**AlAgTe2 (I-42d): thickness of a film with (110) faces required for a target band gap**

At what thickness of a film with (110) faces does the band gap of AlAgTe2 (I-42d) come to 0.572 eV, within 0.040 eV? This is settled by calculations with LDA in GPAW. Calculations are available only at 6.6, 8.8, 11 and 13.2 Å.

The first run, at 8.8 Å, gives 1.335 eV.
This is too high, and a single run does not show which way to go, so a second run is made at 11 Å. It gives 1.358 eV.
The step moved away from the target. On the other side, at 6.6 Å, the result is 0.595 eV.
This falls within the tolerance, which concludes the search.